We look for the thickness of a film with (110) faces that brings the minimum direct gap of InN (zinc blende) to 0.78 eV (tolerance 0.02 eV), using revPBE+D3(BJ) in GPAW. All structures were relaxed with PBEsol before these calculations. Runs are possible only at 5.3, 7.1, 8.8 and 10.6 Å.

The first try uses 8.8 Å and yields 0.57 eV. The result falls short of the target. With one run the direction is unknown, so the next run uses 10.6 Å, which gives 0.52 eV. The last step went the wrong way, so the next run lies on the other side, at 7.1 Å. It gives 0.77 eV. The result is close enough to the target of 0.78 eV. The search stops here.